Which pressure gives C (diamond) the mean nearest-neighbour distance we want?

For C (diamond), the aim is a mean nearest-neighbour distance of 1.5325 Å, within 0.0006 Å. The question is what pressure gets there, and LCBOP calculations in LAMMPS answer it. The search is confined to 0, 3, 6, 9 and 12 GPa, as these are the only settings at which runs can be made.

The first run, at 0 GPa, gives 1.5438 Å. The result so far is too high, and physics points the way: pressure usually brings the atoms closer together. Moving accordingly to 6 GPa gives 1.5370 Å. A linear estimate puts the target at about 10.0 GPa. With 9 GPa as the closest available setting, the calculation returns 1.5338 Å. Heading the right way but not yet there, the next calculation goes on to 12 GPa. It returns 1.5307 Å. No available setting hits the target. Between the neighbouring settings 9 GPa and 12 GPa, the results bracket 1.5325 Å without either being close enough. Of the pair, 9 GPa comes nearest, at 1.5338 Å. Drawing a straight line between the two results suggests the target would be met at about 10.3 GPa.